### Identification of a crystal with a given ionisation energy among sheets that contain bismuth

Calculations with PBE+D3(BJ) in Quantum ESPRESSO are made, one candidate after another, to find which of 14 sheets that contain bismuth reaches an ionisation energy of 5.9 eV within 0.1 eV. The band gap of each candidate, known from earlier calculations, is listed in the table below.

```
candidate               form  band gap (eV)
Bi4Te2Se3S      single layer           0.84
Bi2Sb4Te6Se3        2 layers           0.46
LiBiCl4             3 layers           2.86
BiClO               2 layers           2.70
Al2Cu2Bi2S3Cl8      2 layers           1.27
Bi2S2O          single layer           0.96
BiSb3Te3Se3         2 layers           0.34
LaBiS2O             2 layers           0.66
Bi2TeSe2        single layer           1.18
Bi4TeSe5            2 layers           0.52
BiI3            single layer           2.56
SrBi2O4         single layer           3.00
Bi3SbTe6            2 layers           0.51
BiSbI6          single layer           2.30
```

Within sheets that contain bismuth, earlier calculations show that a higher ionisation energy mostly accompanies a larger band gap. Candidates are chosen with this in mind.

Starting with BiSb3Te3Se3, one obtains an ionisation energy of 4.8 eV.

Since the value is too low, Al2Cu2Bi2S3Cl8 is calculated next, its band gap (1.27 eV) being larger. The result is 6.2 eV.

A straight line through the last two results places the target at a band gap of about 1.07 eV. Of the remaining candidates, Bi2TeSe2 comes nearest (1.18 eV), and it gives 5.9 eV.

This crystal therefore meets the requirement, and the search ends.